This entry finds the strain along [010] under uniaxial stress at which the uniaxial stress of Zr3HfSe12 (Cm) reaches 3.649 GPa, within 0.400 GPa. Calculations with HSE06+D3 in VASP supply each value. Only the settings -3, -1.5, +1.5 and +3 % are available for this search.

A first run at +1.5 % returns 1.819 GPa.

The value so far is too low. Since more stretching needs more tensile stress, the search moves to +3 %, which gives 3.467 GPa. The value falls within the tolerance of the target, which ends the search.